Which of 14 crystals that contain nickel has a mean nearest-neighbour distance of 2.4444 Å, within 0.0200 Å? The mean nearest-neighbour distance is calculated for one candidate at a time, with PW91 in SIESTA. For all candidates, the mean atomic mass is known beforehand. The values are listed below.

```
candidate	structure	mean atomic mass (u)
FeCoNiPt	Pmmm	92
NiCu3	Cu3Au type	62
ZnNiS2	C2/m	47
NbNi6Mo	Pmm2	68
ZrCoNi2Si4	Pm	47
Li2NiAuO4	I-4m2	42
Ni3PtPb4	R3m	150
Ga4Ni3Pt	R3	81
Co2Ni2Si3Ge	Pm	49
CoNiSi2	Pmn2_1	43
YNi2Si2	I4/mmm	52
TiNiSb	half-Heusler	76
Ni6Si2C	P-62m	47
Al4Ni3Cu2Pt	P3m1	61
```

Earlier results for crystals that contain nickel show that those with a higher mean atomic mass mostly have a larger mean nearest-neighbour distance. This was used to guide the choice of candidates.

The calculation for the first candidate, Co2Ni2Si3Ge, yields 2.3014 Å.

A crystal with a higher mean atomic mass is required, as the last value is too low. NbNi6Mo, whose mean atomic mass is 68 u, yields 2.5128 Å.

A straight line through the last two results puts the target at a mean atomic mass of about 62 u. Of the remaining candidates, NiCu3 comes closest (62 u), and it gives 2.5343 Å.

For NiCu3, the value moves away from the target, which shows that the mean atomic mass is not the only factor. The search is continued nonetheless. Since the value is too high, a candidate with a lower mean atomic mass is chosen. YNi2Si2 (52 u) gives 2.4624 Å.

The target of 2.4444 Å is matched within the tolerance by this crystal, and the search was closed after four runs.